Using SG4 in VASP, we searched for the biaxial strain in the (0001) plane at which TiZnO3 (R-3) has a static permittivity of 29.1, within 0.5. Only -1.2, 0, +1.2 and +2.4 % are available as settings for the runs.

We started at 0 %. This gives 25.4.

The value falls short of the target. A second run at +1.2 % gives 27.5.

A straight line through the last two runs points to about +2.1 %. The run at +2.4 %, the nearest setting, gives 30.2.

The target of 29.1 lies between the results for +1.2 % and +2.4 %. These settings are neighbours. Neither result is within the tolerance, so the search ends without a match. The closest result, 30.2, came from +2.4 %. Interpolating linearly between the two gives about +1.9 %.

The table below lists all runs in the order in which they were made.

```json
[
  {"strain (%)": 0, "static relative permittivity": 25.4},
  {"strain (%)": 1.2, "static relative permittivity": 27.5},
  {"strain (%)": 2.4, "static relative permittivity": 30.2}
]
```